## Worked example: finding the biaxial strain in the (001) plane at which TaNb3AsP3 (Cm) reaches a chosen density

In this exercise we ask at which biaxial strain in the (001) plane the density of TaNb3AsP3 (Cm) reaches 7.767 g/cm³, within 0.010 g/cm³. We answer it with CHGNet 0.3.0 calculations in the chgnet package. Only the settings 0, +1, +2 and +3 % are open to us, so we work with these.

We start at +3 %. The result is 7.748 g/cm³.
So far the result is too low. Here it helps that stretching a crystal usually lowers its density. Following that, we move to +1 %, which gives 7.846 g/cm³.
The target lies between the results at +1 % and +3 %, so we try +2 %, which lies between them. It gives 7.798 g/cm³.
No setting meets the target. The neighbouring settings +2 % and +3 % give results on either side of 7.767 g/cm³, yet both miss the tolerance. Of the two, +3 % comes closest with 7.748 g/cm³. Drawing a straight line between them, we would expect the target at about +2.6 %.